Finding the pressure that gives MgGeO3 (C2/c) a chosen lattice parameter a

The task is to find the pressure at which MgGeO3 (C2/c) has a lattice parameter a of 9.634 Å, within 0.008 Å. The calculations are carried out with PBE in VASP 6.6.1. Calculations can only be run at the following settings: 0, 1.5, 3, 4.5 and 6 GPa.

We start at 6 GPa, which gives 9.555 Å. The current value is too low, and pressure usually shortens the lattice parameters. This points towards 3 GPa, where the result is 9.629 Å. The target of 9.634 Å is met within the tolerance, and the search ends here.